The question is which of 15 crystals of space group I-4m2 has an effective electron mass of 1.2 mₑ, within 0.1 mₑ. Candidates were calculated one after another with PBEsol using VASP. The band gap of each candidate, as known from earlier calculations, is listed in the following table.

| candidate | band gap (eV) |
|---|---|
| Cd5S4O | 0.65 |
| YSc2Ga4InN8 | 1.46 |
| Al3Ga2SbAs4 | 0.84 |
| MgZn2S3 | 2.39 |
| Al5SbAs4 | 1.04 |
| MgCd2Te2S | 1.08 |
| Si2C3 | 1.00 |
| LuTaSi2O8 | 3.53 |
| LaLuV2O8 | 2.89 |
| Al5In2Sb7 | 0.83 |
| HfTiSiSnO8 | 2.65 |
| HfSiO4 | 4.05 |
| K5BaSrSb3 | 0.52 |
| Mg3TeSe2 | 1.95 |
| SiO2 | 5.76 |

The selection was guided by earlier results for crystals of space group I-4m2, in which a larger band gap is mostly accompanied by a larger effective electron mass.

1. The search was begun with Al5In2Sb7, for which 0.1 mₑ was obtained.
2. As the value fell short of the target, LaLuV2O8, whose band gap is larger at 2.89 eV, was calculated next and gave 1.2 mₑ.

Since the result corresponds to the target of 1.2 mₑ, this crystal was taken as the one sought.